Finding the strain along [0001] under uniaxial stress that gives Al3Pt2 (P-3m1) the wanted volume per atom

The question is at which strain along [0001] under uniaxial stress the volume per atom of Al3Pt2 (P-3m1) reaches 16.20 Å³, within 0.01 Å³. We answer it with MEAM calculations in LAMMPS 22 Jul 2025. We can only run the calculation at a fixed set of settings, namely -0.5, 0, +0.5 and +1 %.

At +0.5 %, the first calculation comes out at 16.27 Å³. The value so far is too high. We know that stretching a crystal usually gives it more volume, so the next setting should lie on the side that corrects this. That points to -0.5 %, which gives 16.19 Å³. This is close enough to the target of 16.20 Å³, and we can stop.